The question is which of 13 crystals that contain hafnium has an elastic constant C12 of 114.6 GPa, within 5.0 GPa. We calculate the elastic constant C12 with MACE-MPA-0 in MACE, one candidate at a time.

So before starting, here is the volume per atom of each candidate, as found in earlier calculations.

```
candidate   structure  volume per atom (Å³)
ZrHfN2          P-6m2                 11.96
Hf3CN2         I4/mmm                 11.82
Zr3HfN4        I4/mmm                 12.09
Hf2W3N5        I4/mmm                 11.14
CaHfMoO6         P312                 13.83
Mg2HfTiO6      P4/mmm                 12.57
Mg2HfSnO6          R3                 11.76
HfVO4         P-42_1m                 11.54
Zr3HfCr2N6      P-3m1                 11.37
SrHf2PbO6      P4/mmm                 14.28
HfO2             Pa-3                 11.52
HfVCrN3          I4mm                 10.11
HfTiPb2O6        P4mm                 13.97
```

So for crystals that contain hafnium, the earlier results suggest a rule: when the volume per atom is larger, the elastic constant C12 is mostly lower. We use that to pick candidates.

For the first run we take HfVO4 and get 178.8 GPa. Since that's too high, we look for a larger volume per atom. For Zr3HfN4 the volume per atom is 12.09 Å³, and the result is 139.5 GPa. A linear estimate from the last two results points to a volume per atom of roughly 12.44 Å³. So we take Mg2HfTiO6, whose volume per atom is 12.57 Å³, and get 178.7 GPa. The rule of thumb doesn't hold for Mg2HfTiO6: the result got further from the target, so other things matter besides the volume per atom. We're over the target, so the next candidate should have a larger volume per atom. CaHfMoO6 has 13.83 Å³, and it comes out at 114.5 GPa. Since the result is within the tolerance of the target value, this is the crystal we wanted.